Calculations in VASP with r2SCAN give the minimum direct gap of one candidate at a time. The search covers 14 crystals that contain gallium. The target is 3.76 eV, within 0.10 eV. The structures were relaxed beforehand with PBEsol, a different method. For every candidate, the mean atomic mass is known in advance:

```json
[
  {"candidate": "AlGa3P4", "structure": "R3m", "mean atomic mass (u)": 45.0},
  {"candidate": "Al4GaN5", "structure": "R3m", "mean atomic mass (u)": 24.8},
  {"candidate": "AlGaS3", "structure": "R-3c", "mean atomic mass (u)": 38.6},
  {"candidate": "Ga2O3", "structure": "Ia-3", "mean atomic mass (u)": 37.5},
  {"candidate": "Ga2CuAgO4", "structure": "P-6m2", "mean atomic mass (u)": 46.9},
  {"candidate": "Ga3SbAs2", "structure": "I-4m2", "mean atomic mass (u)": 80.1},
  {"candidate": "Y6ScGaN8", "structure": "P2/m", "mean atomic mass (u)": 47.5},
  {"candidate": "AlGa5Sb6", "structure": "R3", "mean atomic mass (u)": 92.2},
  {"candidate": "YSc2Ga3N6", "structure": "P3m1", "mean atomic mass (u)": 39.3},
  {"candidate": "Ga5CuS8", "structure": "P-42m", "mean atomic mass (u)": 47.8},
  {"candidate": "Al2GaInP4", "structure": "Pmm2", "mean atomic mass (u)": 45.3},
  {"candidate": "Ga2TeS2", "structure": "I4_1md", "mean atomic mass (u)": 66.2},
  {"candidate": "Mg3AlGaO6", "structure": "R3m", "mean atomic mass (u)": 24.1},
  {"candidate": "AlGa2BN4", "structure": "Pm", "mean atomic mass (u)": 29.2}
]
```

Earlier results for crystals that contain gallium show a trend. Those with a higher mean atomic mass mostly have a smaller minimum direct gap. This guides the choice.

Candidate one is Y6ScGaN8. Its calculated minimum direct gap is 0.72 eV.

The value is below the target. Next is Al4GaN5, with a lower mean atomic mass of 24.8 u. It gives 3.74 eV.

The result matches 3.76 eV within the tolerance. The search among the crystals stops here.